Question: at what strain along [001] under uniaxial stress does the transverse strain of Zr3HfO8 (P1) reach -0.8 %, within 0.1 %? I answered this with MACE-MPA-0+D3(BJ) calculations in MACE 0.3.16. There are no runs outside -3, -1.5, +1.5 and +3 %, so intermediate settings cannot be checked.

Starting at -1.5 % gives 0.3 %. Current result: too high. A crystal that is stretched in one direction usually shrinks across it, so the correction points one way, and +1.5 % is the next run. It gives -0.4 %. From a linear estimate the target lies at about +3.2 %, so next is +3 %, the closest available. It gives -0.8 %. That is close enough to -0.8 % to be within the tolerance, so no further runs are needed.